### Memo: minimum optical phonon frequency requirement and candidate selection among crystals of space group I-4m2

Question: which of 14 crystals of space group I-4m2 has a minimum optical phonon frequency of 52.75 cm⁻¹, within 6.00 cm⁻¹? The minimum optical phonon frequency is calculated for one candidate at a time with PBE in VASP. Earlier calculations give the bulk modulus for every candidate, as listed below.

```
candidate   bulk modulus (GPa)
Ga5Sb4As                  47.5
Si2Sn                     64.5
Sc2AlN3                  153.4
AlB2PN2                  207.4
AlIn2Sb3                  39.4
Mg2HgTe2Se                37.2
Al3SbAs2                  60.2
AlGa2P3                   78.5
LaTaSi2O8                178.1
LuYV2O8                  132.4
CdHg4Te5                  34.3
Cd5TeSe4                  43.0
Mg5Se3S2                  49.3
Zr2SiSnO8                185.9
```

For crystals of space group I-4m2, earlier results link a higher bulk modulus to a higher minimum optical phonon frequency in most cases. The choice of candidates follows that trend.

Run 1: CdHg4Te5, with 19.20 cm⁻¹. Next, Si2Sn, picked for its higher bulk modulus of 64.5 GPa because the last value was too low. It returns 65.59 cm⁻¹. The next choice follows a straight line through the last two results, which reaches the target at a bulk modulus near 56.1 GPa. Nearest remaining is Al3SbAs2 (60.2 GPa), with 71.13 cm⁻¹. Against expectation, Al3SbAs2 lands further from the target. Bulk modulus alone does not decide the outcome, and the search goes on. With the result too high, the search moves to Cd5TeSe4, whose bulk modulus is 43.0 GPa, a lower value. It yields 29.44 cm⁻¹. On a linear estimate, the target corresponds to a bulk modulus of about 52.6 GPa. Running Mg5Se3S2, the closest remaining candidate at 49.3 GPa, gives 56.69 cm⁻¹. Target of 52.75 cm⁻¹ met. This crystal is the one the search was after.